# Which of the crystals that contain aluminium has the wanted minimum direct gap

This search goes through 12 crystals that contain aluminium to find one whose minimum direct gap is 1.29 eV, within 0.09 eV. Candidates are run one at a time with LDA (VWN) in FLEUR. We did not relax the structures with the same method: that step was done with PBEsol.

We already have the mean atomic mass for all candidates, as listed here.

```
candidate	structure	mean atomic mass (u)
AlCuO2	P6_3/mmc	30.6
YAl2N3	P3m1	30.8
Al4As3P	Pmm2	45.5
La4AlCuO8	C2/m	55.3
AlN	zinc blende	20.5
BaHfAl2O6	P4/mmm	46.6
Al2InN3	P3m1	35.1
GaAlN2	P4/mmm	31.2
LaAlO3	P3m1	42.8
GaAlAs2	R3m	61.6
Al2GaInN4	P-42m	36.8
Al2SbP	R3m	51.7
```

Among crystals that contain aluminium, a higher mean atomic mass has mostly gone with a smaller minimum direct gap in earlier results, and the search uses this to choose the next candidate. We start with La4AlCuO8, which gives 0.26 eV. That is too low, so the next candidate has a lower mean atomic mass: Al4As3P, with 45.5 u. It gives 1.32 eV. That settles it after two runs: this crystal is the one we were looking for.